The search concerns Ge11Sn5 (Pm): which share of Sn replaced by Si gives a lattice parameter a of 7.28 Å, within 0.02 Å? It is carried out with PBEsol in VASP 6.6.1. Only the settings 0, 40, 60, 80 and 100 % can be used for runs.

The search begins at 40 %, which gives 7.11 Å. Too low. Since one run does not show which way to go, 60 % is tried next and gives 7.03 Å. The last step went the wrong way. On the other side, 0 % gives 7.28 Å. The target of 7.28 Å is met within the tolerance. The search is complete after three runs.

All runs described above are listed below in the order in which they were made.

```
share replaced (%)	a (Å)
40	7.11
60	7.03
0	7.28
```